# Tuning the density of Al4W (Cm) by biaxial strain in the (010) plane

For Al4W (Cm), we look for the biaxial strain in the (010) plane that gives a density of 5.94 g/cm³ within 0.01 g/cm³. The density is calculated with PBE, using VASP 6.6.1. Only the following settings can be used in a run: -1, -0.5, 0, +0.5 and +1 %.

Starting at 0 %, the calculation gives 5.99 g/cm³.

The next run uses +0.5 % and gives 5.94 g/cm³. This choice follows from two facts: the value so far is too high, and stretching a crystal usually lowers its density.

This meets the target: at +0.5 %, the result is 5.94 g/cm³.